Search among 15 lead-doped crystals for a substitution energy of 7.128 eV, tolerance 0.300 eV. Each candidate run separately with r2SCAN+rVV10 in the unnamed plane-wave code. Distance to the site's neighbours of the candidates, from earlier calculations:

| candidate | crystal structure | defect | mean distance to neighbours (Å) |
|---|---|---|---|
| BaSrTi2O6 | P4mm | Pb-doped, cell of 40 atoms | 2.79 |
| SiBi4Te7 | P-3m1 | Pb-doped, cell of 48 atoms | 3.21 |
| In4Te3 | R-3m | Pb-doped, cell of 28 atoms | 3.20 |
| GaN | zinc blende | Pb-doped, cell of 54 atoms | 2.19 |
| Ti2Al2Cu2PtIr | P-4m2 | Pb-doped, cell of 32 atoms | 2.79 |
| In2Si2O7 | Fd-3m | Pb-doped, cell of 44 atoms | 2.20 |
| AlAgO2 | Pna2_1 | Pb-doped, cell of 32 atoms | 2.15 |
| SnO | P4/nmm | Pb-doped, cell of 32 atoms | 2.36 |
| Rh | fcc | Pb-doped, cell of 27 atoms | 2.74 |
| Sb2TeSe2 | R3m | Pb-doped, cell of 35 atoms | 3.05 |
| TaNO | C2/m | Pb-doped, cell of 48 atoms | 2.26 |
| Ta2Si | I4/mcm | Pb-doped, cell of 24 atoms | 3.06 |
| Ba2In2O5 | Ima2 | Pb-doped, cell of 36 atoms | 2.27 |
| Al2In3N5 | R3m | Pb-doped, cell of 40 atoms | 2.23 |
| Y2O3 | Ia-3 | Pb-doped, cell of 40 atoms | 2.36 |

For lead-doped crystals, a larger distance to the site's neighbours mostly goes with a lower substitution energy. That is from earlier results. We use it to pick the next candidate.

Pb-doped Al2In3N5 first. Result: 2.495 eV. Under target, so smaller distance to the site's neighbours next. Candidate Pb-doped AlAgO2, distance to the site's neighbours 2.15 Å. Result: 7.020 eV. That matches the target of 7.128 eV. This is the crystal we looked for.